The aim is to find, among 15 crystals of space group P4/mmm, one with a maximum zone-centre phonon frequency without LO shift of 903 cm⁻¹ to within 20 cm⁻¹. I compute the maximum zone-centre phonon frequency without LO shift for one candidate at a time using MACE-MPA-0 in MACE 0.3.16. The following table lists the mean atomic mass of all candidates, which is known beforehand.

| candidate | mean atomic mass (u) |
|---|---|
| GaCo4Ru3 | 76.1 |
| Ba2TaNbO6 | 64.5 |
| Mn6ZnAlC2 | 44.6 |
| Fe3Co4Ni5 | 58.1 |
| Co2NiAg | 71.1 |
| NbCrN2 | 43.2 |
| TaCrN2 | 65.2 |
| Li2TaNbO6 | 38.4 |
| MnFe5Co4 | 57.0 |
| CaRhSO2 | 41.4 |
| CuPd2Sn | 98.8 |
| Pb6TeSe2S3 | 135.4 |
| HfTaC2 | 95.9 |
| CaGeSn2O6 | 44.6 |
| Al2CoPt | 77.0 |

In earlier results for crystals of space group P4/mmm, candidates with a higher mean atomic mass mostly showed a lower maximum zone-centre phonon frequency without LO shift. I choose the next candidate accordingly.

I begin with Al2CoPt and find a maximum zone-centre phonon frequency without LO shift of 325 cm⁻¹. Since the value is too low, the next candidate should have a lower mean atomic mass. I take Li2TaNbO6 (38.4 u), which yields 895 cm⁻¹. The value agrees with 903 cm⁻¹ within the tolerance, so this crystal is the answer to the search.